## Finding a target minimum direct gap for MoS2 (single layer) by varying the biaxial strain in its plane

Here we search for the biaxial strain in its plane that gives MoS2 (single layer) a minimum direct gap of 1.795 eV, with a tolerance of 0.030 eV, by running HSE06@PBE calculations in GPAW 26.7.0. The geometry of each crystal comes from an earlier relaxation with PBE, a separate method. Runs are available at 0, +1.2, +2.4 and +3.6 % and at no other settings.

Starting at 0 %, the calculation returns 2.173 eV. The value from the first run, made at the end of the range, is too high. The remaining settings all lie on one side, so +1.2 % comes next. It yields 2.017 eV. Drawing a straight line through the last two results, we expect the target near +2.9 %. We run at +2.4 %, the closest setting we can use, and get 1.874 eV. From a linear estimate through the last two runs we get about +3.1 %, so we run at the nearest available setting, +3.6 %. It gives 1.744 eV. The search ends without a match. The settings +2.4 % and +3.6 % sit next to each other, and the target of 1.795 eV falls between their results, yet both miss the tolerance. Of the two, +3.6 % comes closest with 1.744 eV. If we draw a straight line between the two results, it meets the target at roughly +3.1 %.